The task is to find, among 14 crystals of space group P-4m2, a crystal whose shear modulus is 50.56 GPa, to within 2.00 GPa. Each candidate is calculated in turn with r2SCAN in GPAW. For each candidate, the formation energy is known from earlier calculations:

| candidate | formation energy (eV/atom) |
|---|---|
| CdZnS2 | −0.8954 |
| B2SbAs | 0.1581 |
| Ga2SbP | −0.3028 |
| Al2SbAs | −0.4201 |
| Si2GeSn | 0.1197 |
| ZnCdSe2 | −0.7894 |
| SiGe3 | 0.0129 |
| In2SbP | −0.2642 |
| Al4As3P | −0.6608 |
| AgInTe2 | −0.3673 |
| AlInP2 | −0.5516 |
| SiPb3 | 0.3051 |
| CsKMgSe2 | −1.0259 |
| CsKMgTe2 | −0.8988 |

Earlier results for crystals of space group P-4m2 show that those with a higher formation energy mostly have a higher shear modulus, and this guides the choice of candidates.

First we calculate AgInTe2 and obtain 14.44 GPa. That is too low, so the next candidate should have a higher formation energy: Si2GeSn, at 0.1197 eV/atom. It gives 50.46 GPa. That is close enough to 50.56 GPa, and the search ends with this crystal.